To find a crystal among 11 crystals of space group Pm-3m with a density of 4.972 g/cm³ to within 0.300 g/cm³, sequential MACE-MPA-0 calculations were carried out in MACE.

For all candidates, the mean atomic mass was available beforehand and is listed below.

| candidate | mean atomic mass (u) |
|---|---|
| SrCa3F8 | 30 |
| Cr3PtN | 73 |
| BaCd3O4 | 67 |
| Sr3NiO4 | 48 |
| Hf3TiN4 | 80 |
| SnPb3O | 151 |
| Hf3GeO8 | 61 |
| Sr7CaZr8O24 | 44 |
| Ga3InAs4 | 78 |
| Sc3InC | 52 |
| Mg3MnO4 | 24 |

Among crystals of space group Pm-3m, a higher mean atomic mass had mostly gone with a higher density in earlier results, and this was used to select the next candidate.

1. The search started with BaCd3O4 and obtained 7.053 g/cm³.
2. The value lay above the target, and the search moved to a lower mean atomic mass. The candidate Sr7CaZr8O24, with a mean atomic mass of 44 u, gave 4.980 g/cm³.

This crystal was accordingly the one sought, and no further candidates were examined after two runs.